## On the choice of strain along [100] under uniaxial stress that gives Hf5NbN6 (C2/m) a desired uniaxial stress

This section follows a search for the strain along [100] under uniaxial stress that gives Hf5NbN6 (C2/m) a uniaxial stress of 6.10 GPa, within 0.60 GPa, the uniaxial stress being calculated with MACE-MPA-0 in MACE 0.3.16. Runs are possible at no settings other than -2, -1, +1 and +2 %, so the question can be answered only to within the spacing of this set.

We begin at +1 %, where the calculation gives 2.98 GPa. It is known that more stretching needs more tensile stress. With the current value too low, this fixes the side on which the search must continue, and the run with +2 % returned 5.76 GPa. The value is within the tolerance, so the search stops at this point.